Which share of Sb replaced by Bi brings the lattice parameter c of Mg3Sb2 (P-3m1) to 7.218 Å, within 0.008 Å, can be answered with PBEsol calculations in Quantum ESPRESSO, and that is what was done here. Keep in mind that the available settings are limited to 0, 25, 50, 75 and 100 %.

The search begins at 100 %, which gives 7.336 Å. The first run used the setting at the very end of the range, and its result was too high, so the search continued with the settings on the only side left, beginning with 75 %. It gave 7.298 Å. Following a linear estimate based on the last two runs, the target lies near 22 %. The nearest available choice, 25 %, gives 7.217 Å. That is within the tolerance of the target, so the search stops here.